We screen 10 crystals of space group I4_1/amd for a density of 6.197 g/cm³, within 0.300 g/cm³, calculating one candidate after another with PBE in VASP. The table lists the known mean atomic mass of every candidate.

| candidate | mean atomic mass (u) |
|---|---|
| InTe2 | 123.3 |
| Na2Ga | 38.6 |
| Au | 197.0 |
| ZrO2 | 41.1 |
| BeTe2 | 88.1 |
| MoS2 | 53.4 |
| Mg2O | 21.5 |
| Be2Pt | 71.0 |
| Ag | 107.9 |
| Cr | 52.0 |

For crystals of space group I4_1/amd, earlier results show mean atomic masses and densities rising together in most cases, and the choice of candidates follows this.

First, Na2Ga is calculated: 2.303 g/cm³. Too low, so we move to a higher mean atomic mass: BeTe2, with 88.1 u, gives 6.372 g/cm³. With the target of 6.197 g/cm³ met within tolerance, this crystal ends the search. In total, two runs were made.